The goal: among 9 crystals that contain barium, find a volume per atom of 35.2 Å³. Within 0.5 Å³ is fine. The volume per atom comes from SevenNet-l3i5, run in SevenNet, candidate by candidate.

For each candidate we already know the mean atomic mass. Here it is:

```
candidate                  mean atomic mass (u)
Ba2In2O5 (Ima2)                            64.9
BaSrHf2O6 (Fm-3m)                          67.8
BaZrO3 (cubic perovskite)                  55.3
BaSrTi2O6 (I4mm)                           41.7
Ba2SrHf3O9 (P-3m1)                         69.4
BaCaZr2O6 (P4/mmm)                         45.6
BaTiSe3 (Amm2)                             84.4
Ba2SrO3 (P-3m1)                            68.4
Ba2CuS3 (P-6)                              72.4
```

Earlier results on crystals that contain barium tell us something. Mean atomic masses and volumes per atom mostly rise together there. A higher mean atomic mass points to a larger volume per atom. That guides the search. Start with BaSrTi2O6. It comes out at 12.9 Å³. Below target. Next is Ba2CuS3, whose mean atomic mass is higher, at 72.4 u. We get 35.5 Å³. Good. This is the crystal we wanted.